This search covers 11 crystals of space group I-4. It seeks a maximum atomic spin moment of 0.70 μB (tolerance 0.10 μB) and calculates it with PBEsol in the unnamed code for one candidate at a time.

Earlier calculations give the following mean nearest-neighbour distance for the candidates.

```
candidate    mean nearest-neighbour distance (Å)
Ce2NbVO8                                    1.91
MnCuAgSnSe4                                 2.44
Zr2NbVO8                                    1.94
MnCu2SnS4                                   2.30
Hf2NbVO8                                    1.94
MnGaCu2Te4                                  2.56
MnGaInTe4                                   2.67
SrCaZrRuO6                                  2.09
NiCu2SnS4                                   2.24
ZnCdNi4O8                                   1.90
ZrHfNbVO8                                   1.94
```

Guide for crystals of space group I-4, from earlier results: a larger mean nearest-neighbour distance mostly comes with a larger maximum atomic spin moment. First: SrCaZrRuO6, with a maximum atomic spin moment of 1.06 μB. Too high, so next is Zr2NbVO8, with its smaller mean nearest-neighbour distance (1.94 Å). It comes out at 1.33 μB. Zr2NbVO8 goes the wrong way despite its mean nearest-neighbour distance. Other factors count too, and the search continues. With the last result too high, ZnCdNi4O8 is chosen next for its smaller mean nearest-neighbour distance of 1.90 Å. Its calculation gives 0.71 μB. This is the crystal that was sought, and the search ends.